The target is an in-plane stress of 1.963 GPa for TaNbC (P2/m), within 0.400 GPa. The setting to vary is biaxial strain in the (001) plane. Each run uses PET-OMat-S in UPET 0.3.1. The settings at which a calculation may be performed are restricted to -1, -0.5, +0.5 and +1 %.

At -1 %, the first run yields -4.410 GPa. So far the result was too low. It is known that more stretching needs more tensile stress. That pointed to -0.5 % as the next setting. The run gave -2.179 GPa. The last two runs give a straight line. That line hits the target at roughly +0.43 %. So the next run is at +0.5 %. It yields 2.021 GPa. This is within the tolerance. The search ends here.